The aim is to find which of 10 crystals that contain silicon has a band gap of 4.0 eV, within 0.1 eV. The band gap is calculated for one candidate at a time with RPBE in GPAW. The crystal structures had been relaxed with PBEsol before these calculations. Below, the table lists the mean atomic mass of each candidate, which is already known.

```
candidate    structure  mean atomic mass (u)
TaSi3C4             Pm                    39
PdPtSiGe            Pm                   101
Pd3Pt3Si2Ge        P-6                   115
Zr3Si3N8            R3                    34
HfSi3O8           P2/m                    33
Si3GeO8           P2/m                    24
Si6GeC              Pm                    32
ZrTa3Si4          Pmm2                    93
LuNbSi2O8        I-4m2                    38
YNbSi2O8         I-4m2                    30
```

Earlier results for crystals that contain silicon show that those with a higher mean atomic mass mostly have a smaller band gap. This was used to guide the choice of the next candidate. For the first candidate, PdPtSiGe, the result is 0.0 eV. Since the value is too low, the next candidate is Si3GeO8, with a lower mean atomic mass of 24 u. Its result is 4.0 eV. The search stopped here, since this crystal gives the required value within the tolerance.